Which of 14 crystals that contain gallium has a mean nearest-neighbour distance of 1.95 Å, within 0.03 Å? The mean nearest-neighbour distance is calculated with r2SCAN in VASP 6.6.1, one candidate at a time.

Known in advance is the mean atomic mass of each candidate, as listed here:

| candidate | mean atomic mass (u) |
|---|---|
| GaCuS2 (P4/mmm) | 49.35 |
| Ga2In4Sb3As3 (C2) | 99.06 |
| GaIn2AsP2 (Imm2) | 72.71 |
| ScGaIn2N4 (P3m1) | 50.04 |
| Mg2Ti3GaO8 (R-3m) | 27.85 |
| ScAl2GaIn2N6 (Cm) | 40.19 |
| ScAl2GaAs4 (P4/mmm) | 58.54 |
| Ga3In2Sb3P2 (Imm2) | 86.60 |
| GaIn2BiP2 (P3m1) | 95.05 |
| ZnGaNO (Pmc2_1) | 41.28 |
| Ga3InAs4 (Pmm2) | 77.96 |
| MnCr3GaSn (P4mm) | 66.56 |
| ZrGa5Co (P4/mmm) | 71.25 |
| GaB2N3 (Imm2) | 22.23 |

The choice is guided by earlier results for crystals that contain gallium, where a larger mean nearest-neighbour distance is mostly found together with a higher mean atomic mass.

1. As a first candidate, Ga3InAs4 gives 2.48 Å.
2. Since the result is too high, we pick a crystal with a lower mean atomic mass, namely ScAl2GaIn2N6 (40.19 u), and get 1.97 Å.

This crystal matches the target of 1.95 Å within the tolerance, so it is the one we were looking for.